At what pressure does LaLuAl2O6 (I-42m) have a density of 7.44 g/cm³, within 0.01 g/cm³? Calculations with PBE in the unnamed code answer this. Of all possible settings, only 0, 1.5, 3 and 6 GPa are covered by calculations.

Starting at 0 GPa yields 7.22 g/cm³. The value so far is too low. Since pressure raises the density, the next setting is 1.5 GPa, on the side this points to. It gives 7.28 g/cm³. Drawing a straight line through the two latest results puts the target near 5.5 GPa. At 6 GPa, the nearest setting, the result is 7.44 g/cm³. Here the result is close enough to 7.44 g/cm³ to fall within the tolerance, which ends the search.